### Extinction coefficient at 589 nm of ZnCu2GeS4 (I-4) as a function of strain along [110] under uniaxial stress

ZnCu2GeS4 (I-4): the strain along [110] under uniaxial stress that gives an extinction coefficient at 589 nm of 0.94 within 0.01 is sought. Each run uses r2SCAN in VASP 6.6.1. We can compute at -3, -2, -1 and 0 %, and at no setting in between.

At 0 % the result is 0.99. Too high on the first run, which already used an extreme setting. The search can only continue on the opposite side. -1 % gives 0.97.

Continuing past the last setting, -3 % gives 0.90. The last two runs put the target at about -1.9 % on a straight line. The closest setting, -2 %, gives 0.94. That meets the target of 0.94 within tolerance. Search closed after four runs.